Calculations with rVV10 in VASP are used to determine the biaxial strain in the (100) plane at which the density of GeSe (Pnma) equals 5.02 g/cm³, within 0.01 g/cm³. Only a limited set of settings is available for the calculations, namely -2, -1, 0, +1 and +2 %.

The first run, at +1 %, gives 4.95 g/cm³. It is known that stretching a crystal usually lowers its density. With the current value too low, the setting is therefore moved to 0 %, and 5.02 g/cm³ is obtained. This is within the tolerance, and the search is ended.